**Finding the strain along [001] under uniaxial stress that gives Al2InAs3 (Imm2) the wanted volume per atom**

The question was at which strain along [001] under uniaxial stress the volume per atom of Al2InAs3 (Imm2) reached 25.47 Å³, within 0.01 Å³. I answered it with calculations using SevenNet-0 in SevenNet. Only the settings -1, 0, +1 and +2 % were available for runs, so I could not check anything in between.

The starting point was 0 %, and the run there gave 25.39 Å³. The result so far was too low, and stretching a crystal usually gives it more volume. That pointed to +2 % as the next setting, which gave 25.54 Å³. Drawing a straight line through the last two results put the target at roughly +1.1 %, so I ran the closest available setting, +1 %. It gave 25.47 Å³. That was within the tolerance of the target, so the search stopped there.